# Minimum direct gap across crystals that contain gallium and choice of a crystal with the wanted value

Using the unnamed code with r2SCAN+D3(BJ)-ATM, the minimum direct gap was computed candidate by candidate to find which of 14 crystals that contain gallium comes to 2.0 eV within 0.1 eV. Each candidate's formation energy has been obtained in earlier calculations. The values are summarised in the following table.

```json
[
  {"candidate": "GaInS3", "structure": "R32", "formation energy (eV/atom)": -0.75},
  {"candidate": "GaTe", "structure": "P6_3/mmc", "formation energy (eV/atom)": -0.42},
  {"candidate": "GaInS2", "structure": "R3m", "formation energy (eV/atom)": -0.76},
  {"candidate": "AlGaCu2S4", "structure": "I-42m", "formation energy (eV/atom)": -0.88},
  {"candidate": "Ga2O3", "structure": "R3m", "formation energy (eV/atom)": -2.03},
  {"candidate": "AlGaCu2O4", "structure": "P-3m1", "formation energy (eV/atom)": -1.90},
  {"candidate": "GaInAu2O4", "structure": "C2/m", "formation energy (eV/atom)": -1.24},
  {"candidate": "GaInSb2", "structure": "Pmn2_1", "formation energy (eV/atom)": -0.20},
  {"candidate": "GaIn4P5", "structure": "R3m", "formation energy (eV/atom)": -0.37},
  {"candidate": "Li3AlGa2S6", "structure": "C2", "formation energy (eV/atom)": -1.12},
  {"candidate": "Ga7AsP6", "structure": "Cm", "formation energy (eV/atom)": -0.51},
  {"candidate": "Al2Ga2InN5", "structure": "Imm2", "formation energy (eV/atom)": -0.92},
  {"candidate": "Ga2In2Se3S", "structure": "P3m1", "formation energy (eV/atom)": -0.68},
  {"candidate": "Al2GaIn2Sb5", "structure": "R3m", "formation energy (eV/atom)": -0.20}
]
```

Since, for crystals that contain gallium, a higher formation energy has mostly been found together with a smaller minimum direct gap, this trend served as a guide for the choice. First in line is Li3AlGa2S6, yielding 2.3 eV. Too high. A crystal with a higher formation energy is chosen, Al2Ga2InN5 (−0.92 eV/atom), and gives 2.0 eV. The search thus ends with this crystal, which meets the target within the tolerance.